Which of 14 nitrogen-doped crystals has a maximum gap near the Fermi level of 0.5 eV, within 0.1 eV? We calculate the maximum gap near the Fermi level for one candidate at a time with r2SCAN+D3(BJ) in the unnamed plane-wave code.

Before starting, we gather the changes in volume per atom of the candidates from earlier calculations, as shown in the table below.

\begin{tabular}{lrrr}
\hline
candidate & crystal structure & defect & change in volume (\%) \\
\hline
HfSiC2 & P3m1 & N-doped, cell of 36 atoms & -0.36 \\
ZrO2 & rutile & N-doped, cell of 24 atoms & 0.92 \\
InGaZnO4 & R3m & N-doped, cell of 28 atoms & 0.56 \\
ScAlIn2O6 & P-6m2 & N-doped, cell of 30 atoms & 0.56 \\
Ba2ZrTiO6 & Fm-3m & N-doped, cell of 40 atoms & 0.55 \\
Sr2ZrHfO6 & I4/m & N-doped, cell of 30 atoms & 0.64 \\
MgTa2O6 & Pmn2\_1 & N-doped, cell of 36 atoms & 0.64 \\
Ba2ScTaO6 & P4/mmm & N-doped, cell of 40 atoms & 0.45 \\
NaLiNb2O6 & R3 & N-doped, cell of 40 atoms & 0.50 \\
Ga2O3 & C2/m & N-doped, cell of 30 atoms & 0.82 \\
HgO & Pnma & N-doped, cell of 32 atoms & 0.40 \\
In2SeS & P6\_3mc & N-doped, cell of 32 atoms & -2.17 \\
MgSnO2 & Cm & N-doped, cell of 32 atoms & -0.87 \\
TiS3 & P2\_1/m & N-doped, cell of 32 atoms & -0.35 \\
\hline
\end{tabular}

Among nitrogen-doped crystals, a larger change in volume per atom has mostly gone together with a larger maximum gap near the Fermi level in earlier results. This helps us decide which candidate to try.

1. The first candidate is N-doped ScAlIn2O6, and its maximum gap near the Fermi level comes out as 2.3 eV.
2. That is too high, so next comes a crystal with a smaller change in volume per atom: N-doped In2SeS, whose change in volume per atom is -2.17 %. It gives 0.5 eV.

With this result inside the tolerance, the search has found its crystal after two runs.